**Adjusting thickness of a film with (11-20) faces to reach a target electron affinity in MgZnCdO3 (P3m1)**

To find the thickness of a film with (11-20) faces that gives MgZnCdO3 (P3m1) an electron affinity of 4.53 eV (within 0.02 eV), we ran a series of PBEsol calculations in VASP 6.6.1. Keep in mind that the calculations are available at 5, 6.6, 8.3 and 10 Å and at no other settings.

Starting at 5 Å, we obtain 4.10 eV. We began at the edge of the range of settings, and the value fell short. The search can only continue on the remaining side, and the next candidate is 8.3 Å, giving 4.42 eV. The direction was right, but the step was too short. The next run, further on at 10 Å, gives 4.52 eV. That result is close enough to the target, and the search ends.

For reference, every run is collected in the following table in the order it was carried out.

| thickness (Å) | electron affinity (eV) |
|---|---|
| 5 | 4.10 |
| 8.3 | 4.42 |
| 10 | 4.52 |